Selection by formation energy among crystals that contain chlorine

Among 11 crystals that contain chlorine, one with a formation energy of −1.95 eV/atom, within 0.02 eV/atom, is sought. Candidates are calculated one at a time with PET-OMAD-S in UPET 0.3.1. For each candidate, the volume per atom from earlier calculations is as follows.

| candidate | structure | volume per atom (Å³) |
|---|---|---|
| Ti2NCl | P-6m2 | 11.9 |
| Cu4I3Cl | P-43m | 24.3 |
| K2SnCl6 | P4/mnc | 27.5 |
| Cs2SnCl6 | Fm-3m | 30.8 |
| Ca4CCl4 | I4/mmm | 21.1 |
| CsBaI2Cl | Pmmm | 48.6 |
| Sc3C2Cl | P-3m1 | 14.5 |
| Sr2Zr2P3Cl3 | Amm2 | 23.8 |
| Ba2TlPCl2 | P-6m2 | 33.7 |
| Na4ICl3 | Pm-3m | 25.3 |
| CaHCl | P6_3/mmc | 16.4 |

Among crystals that contain chlorine, those with a larger volume per atom have mostly had a lower formation energy in earlier results, and the choice of candidates follows this.

1. Starting with Cu4I3Cl gives −0.27 eV/atom.
2. Too high. Next is CsBaI2Cl, whose volume per atom is larger at 48.6 Å³, giving −1.94 eV/atom.

This crystal meets the target −1.95 eV/atom within the tolerance and ends the search after two runs.